To establish the thickness of a film with (110) faces that gives CdS (zinc blende) a band gap of 2.26 eV (tolerance 0.02 eV), a series of HSE06@PBE calculations was performed with GPAW. The structures were not relaxed in this step but had already been optimised with PBEsol. Runs are available at 6.2, 10.3, 14.4 and 18.6 Å and at no other settings.

The first run was performed at 6.2 Å and gave 2.67 eV. An extreme setting was used for the first run, and its value exceeded the target. The remaining candidates therefore all lay to one side of it. Moving to 14.4 Å gave 2.33 eV.

The last step moved in the right direction but not far enough, so the next calculation was made further on, at 18.6 Å. It gave 2.25 eV. The result is within the tolerance, and no further runs were needed. In total the search took three runs.